### Adjusting biaxial strain in the (0001) plane to reach a chosen strain normal to the plane in LiOsO3 (R-3c)

Aim of this series: the biaxial strain in the (0001) plane giving LiOsO3 (R-3c) a strain normal to the plane of 2.9 % within 0.4 %, found from runs with r2SCAN in the unnamed code. Only the settings -3, -1.5, +1.5 and +3 % were available for runs.

Run 1 was made at -1.5 % and gave 1.8 %. Since the value was too low and a crystal that is stretched in a plane usually gets thinner across it, the setting was moved to -3 %. That run gave 3.7 %. No setting met the target of 2.9 %. The neighbouring settings -3 % and -1.5 % bracketed it, but neither result was within the tolerance. The closest was -3 %, with 3.7 %. A straight line between the two results reached the target at about -2.4 %.